### Finding the biaxial strain in the (001) plane that gives Ba2LaTaO6 (C2/m) a chosen maximum zone-centre phonon frequency without LO shift

We seek the biaxial strain in the (001) plane at which Ba2LaTaO6 (C2/m) has a maximum zone-centre phonon frequency without LO shift of 792.87 cm⁻¹, to within 1.00 cm⁻¹, and determine it with r2SCAN+D3(BJ) calculations in the unnamed plane-wave code. Calculations are available only at the following settings: -3, -2, -1 and 0 %.

The search starts at 0 %, where the calculation gives 790.81 cm⁻¹. Because the opening run used a setting at the end of the range and fell short, every remaining candidate lies on a single side of it. We take -2 % next and obtain 802.03 cm⁻¹.

Since the target falls between the results at -2 % and 0 %, we choose -1 %, which lies between them, and obtain 796.57 cm⁻¹. The available settings do not allow the target of 792.87 cm⁻¹ to be met within the tolerance. The two neighbouring settings -1 % and 0 % bracket it, and 0 % comes nearer, with 790.81 cm⁻¹. A straight line between their results meets the target at about -0.4 %.